The aim is to find the pressure at which NbP (I4_1md) has a density of 6.987 g/cm³, to within 0.020 g/cm³. Each run uses PBEsol in VASP 6.6.1. Only the settings 0, 3, 6 and 12 GPa can be computed.

Starting at 0 GPa, the calculation returns 6.620 g/cm³. It is established that pressure raises the density. With the value so far too low, the search continues at 6 GPa. The result is 6.811 g/cm³.

The last two runs, joined by a straight line, meet the target near 11.5 GPa. Of the available settings, 12 GPa is closest. It gives 6.986 g/cm³. This meets the tolerance. The search is complete.